# Searching crystals of four elements for a crystal with the minimum direct gap I need

The search covers 9 crystals of four elements, looking for a minimum direct gap of 1.4 eV within 0.1 eV, and each candidate is calculated individually with PBE+rVV10L in VASP. These calculations start from structures that had already been relaxed with rVV10.

Each candidate comes with a known mean atomic mass, listed here.

| candidate | structure | mean atomic mass (u) |
|---|---|---|
| WMo3Se6S2 | P3m1 | 84.1 |
| WMoTe2Se2 | P-6m2 | 115.5 |
| AlGaB2N4 | Pmm2 | 21.8 |
| Ge2BiSbTe5 | P3m1 | 123.8 |
| AlGaB2As4 | Pmm2 | 52.3 |
| GaAsP2Se6 | R3 | 68.0 |
| AlGaB2P4 | Pmm2 | 30.3 |
| GeSb2Te2Se2 | R3m | 104.2 |
| ScGe2SbTe5 | P3m1 | 105.6 |

Earlier results for crystals of four elements show that those with a higher mean atomic mass mostly have a smaller minimum direct gap, which helps guide the choice of the next candidate. For the first candidate, ScGe2SbTe5, the calculated minimum direct gap is 0.5 eV. Being too low, this calls for a candidate with a mean atomic mass that is lower. AlGaB2As4, at 52.3 u, gives 1.2 eV. A linear estimate from the last two results points to a mean atomic mass of roughly 37.1 u. The nearest remaining crystal is AlGaB2P4 (30.3 u), and its result is 1.4 eV. This crystal fits the requirement, so no further candidates need to be checked.